At which share of Sb replaced by P does the maximum zone-centre vibration frequency of GaIn3Sb4 (Amm2) come to 321.05 cm⁻¹, within 6.00 cm⁻¹? To answer this, PBEsol calculations are run in VASP at several settings. Runs are available only at the following settings: 0, 25, 50 and 75 %.

The search starts at 0 %, where the result is 193.14 cm⁻¹.

The first run used the setting at one end of the available range, and its result was too low. Only settings on one side of it remain, so the next run uses 25 %, which gives 282.89 cm⁻¹.

The last step helped without going far enough, so the search goes on to 75 %. There the result is 322.40 cm⁻¹.

That is close enough to the target of 321.05 cm⁻¹, and the search stops after three runs.